### Selection of crystals that contain ruthenium with a given Young's modulus

This section looks for a Young's modulus of 296.28 GPa, to within 10.00 GPa, among 12 crystals that contain ruthenium. The Young's modulus of each candidate is computed separately with PET-OMAD-S in UPET.

For each candidate, the volume per atom from earlier calculations is given in the table.

```
candidate	structure	volume per atom (Å³)
RuSi	CsCl type	12.31
PdRu3	Cu3Au type	13.60
YRu2Ge2	I4/mmm	17.28
MgZrGaRu	F-43m	16.55
TiAgPtRu	F-43m	14.97
NbAl2Ru3	P4/mmm	13.98
TaRu3	Cu3Au type	14.28
AlGaRu2	P4/mmm	13.24
HfAl2Ru	F-43m	15.62
NbRuCN	P-6m2	11.80
TiTaRu2	Heusler	14.84
Ru2MoSi4Ge2	Cm	13.99
```

Since earlier results for crystals that contain ruthenium mostly pair a larger volume per atom with a lower Young's modulus, the candidates are chosen accordingly.

We start with AlGaRu2, which gives 247.01 GPa.

Below the target, the search moves to a smaller volume per atom and takes RuSi (12.31 Å³). This gives 295.81 GPa.

The crystal matches the target value 296.28 GPa within the tolerance, which ends the search.